At which strain along [1-100] under uniaxial stress does the volume per atom of CuCl (wurtzite) equal 19.97 Å³, within 0.01 Å³? The question is answered by PBE calculations in VASP 6.6.1. Results may be obtained at -1.6, -0.8, 0, +0.8 and +1.6 %, but not at intermediate or other settings.

A first calculation at +1.6 % gives a value of 20.04 Å³. At this stage the result was too high. It is known that stretching a crystal usually gives it more volume. Accordingly, the search moved to +0.8 %, where the calculated value was 20.01 Å³.

A straight line through the last two runs reaches the target at about -0.27 %. The nearest available setting, 0 %, gives 19.97 Å³. As this is within the tolerance of the target value, no further runs were made. The search required three runs.